We want the mean nearest-neighbour distance of LiGa2Pd (Heusler) to come to 2.5872 Å, within 0.0060 Å, and ask which pressure achieves this. The answer comes from r2SCAN calculations in the unnamed plane-wave code. We can carry out runs at 0, 5, 10 and 15 GPa and at no other settings.

At 10 GPa, the starting point, the result is 2.5729 Å. So far the value is too low. Physics gives a clear hint here: pressure usually brings the atoms closer together. Following that hint, we move to 0 GPa and obtain 2.6448 Å. Since 0 GPa and 10 GPa bracket the target, the next run is at 5 GPa, between the two. The result is 2.6053 Å. Here the search cannot succeed. The target of 2.5872 Å falls between the results for the adjacent settings 5 GPa and 10 GPa, and neither is within the tolerance. The nearer result belongs to 10 GPa and is 2.5729 Å. A straight-line estimate puts the target at about 7.8 GPa.